We look for the strain along [0001] under uniaxial stress that gives C (P6_3/mmc) a band gap of 4.497 eV, to within 0.008 eV. Each run is a PBEsol calculation in Quantum ESPRESSO 7.5. Only a limited set of settings is available. It consists of -0.8, 0, +0.8 and +1.6 %.

Run one is at 0 %. It yields 4.439 eV. This falls short of the target. A single point cannot show the way. At +1.6 %, the second run gives 4.538 eV.

The linear estimate from the last two runs is +0.94 %. Nearest to that is +0.8 %, which gives 4.493 eV. This is within the tolerance. The search ends.

Here are the runs, in the order in which they were carried out.

```
strain (%)  band gap (eV)
0                   4.439
1.6                 4.538
0.8                 4.493
```